# A crystal with a set bulk modulus among crystals of 5 elements

Which of 12 crystals of 5 elements has a bulk modulus of 26.1 GPa, within 4.0 GPa? The bulk modulus is calculated for one candidate at a time, with PET-MAD-S 1.6 in UPET. For each candidate, the volume per atom is already known from earlier calculations. The values are:

| candidate | structure | volume per atom (Å³) |
|---|---|---|
| Ag10P2S8ICl3 | Cm | 22.11 |
| AlGa7SbAs5P2 | Pm | 22.88 |
| TiCu4GeSe3S3 | Cm | 19.87 |
| BaSrMgWO6 | F-43m | 12.86 |
| Al4In4SbAs3P4 | R3m | 25.07 |
| CsRb2KZr2F12 | P3m1 | 17.53 |
| La2Al3Ga3Pd3Pt | P3m1 | 18.41 |
| YSc2AlGaN5 | Cm | 11.17 |
| Be2SiSnSb2As2 | P1 | 23.25 |
| AlInCu2W4O16 | C2 | 11.10 |
| RbKAlAgF6 | F-43m | 14.92 |
| Ag3Te2C3SN3 | Cm | 27.14 |

Earlier results for crystals of 5 elements show a trend. Those with a larger volume per atom mostly have a lower bulk modulus. This guides the choice of the next candidate.

First: TiCu4GeSe3S3. Result: 70.3 GPa. Too high. So the next pick has a larger volume per atom. Al4In4SbAs3P4, with 25.07 Å³, gives 63.8 GPa. The value is too high, so the search moves to a larger volume per atom. Ag3Te2C3SN3 has 27.14 Å³, and its result is 23.8 GPa. This is the crystal the search was for. The search ends.